Search over biaxial strain in the (0001) plane for BiSbTeSe2 (R3m). Target density: 7.202 g/cm³ ± 0.009 g/cm³. Method PBE+D3(BJ), program Quantum ESPRESSO 7.5. The grid of settings is fixed at -1.5, -0.75, 0, +0.75 and +1.5 %, so every run has to use one of these.

Starting at 0 %: 7.104 g/cm³.

Current result: too low. Because stretching a crystal usually lowers its density, -0.75 % is the setting to try next. The run gives 7.154 g/cm³.

Straight-line estimate: -1.47 %. Next run at -1.5 %, the nearest available, returns 7.204 g/cm³.

The target is met within tolerance after three runs. No further runs.